Identifying a crystal with a given volume per atom among crystals with the half-Heusler structure

Objective: one of 11 crystals with the half-Heusler structure with a volume per atom of 15.9 Å³, to within 0.5 Å³. Method: PET-OMat-S in UPET, one candidate per run.

The following table lists the known mean atomic mass of each candidate.

| candidate | mean atomic mass (u) |
|---|---|
| MgNiBi | 97.33 |
| VNiSi | 45.91 |
| MoSO | 48.00 |
| MnCuSb | 80.08 |
| PtSiC | 78.39 |
| VRuSb | 91.26 |
| HfCoSi | 88.50 |
| CePdBi | 151.84 |
| NiSiAs | 53.90 |
| CoPtGe | 108.88 |
| CePtBi | 181.39 |

Among crystals with the half-Heusler structure, previous calculations indicate that those with a higher mean atomic mass mostly have a larger volume per atom, which is used to select the next candidate.

The first calculation, for NiSiAs, yields 15.3 Å³. The value falls short of the target. PtSiC, whose mean atomic mass is higher at 78.39 u, is calculated next. It gives 13.7 Å³. The rule of thumb fails for PtSiC, showing that mean atomic mass is an incomplete guide. Further candidates are evaluated. Being too low, the result calls for a higher mean atomic mass. MgNiBi, with 97.33 u, gives 20.4 Å³. A linear estimate in mean atomic mass gives about 84.61 u. The best match left is HfCoSi (88.50 u), with 16.1 Å³. This crystal meets the criterion. The search ends after four runs.